We ask at which share of Hf replaced by V the mean nearest-neighbour distance of HfB2 (P6/mmm) reaches 1.9040 Å, within 0.0060 Å, and answer this with PET-OMAD-S calculations in UPET 0.3.1. Calculations are available only at the following settings: 0, 33.3, 66.7 and 100 %.

A first calculation at 33.3 % gives a value of 1.9792 Å. This is too high, and a single run does not show which way to go, so a second run is made at 0 %. It gives 2.0367 Å. From a linear estimate based on the last two runs, the target should lie near 77 %. A run at the nearest available setting, 66.7 %, gives 1.9383 Å. A linear estimate from the last two results places the target near 90 %. We therefore run at 100 %, the closest available setting, and obtain 1.9072 Å. This meets the target of 1.9040 Å within the tolerance, which concludes the search after four runs.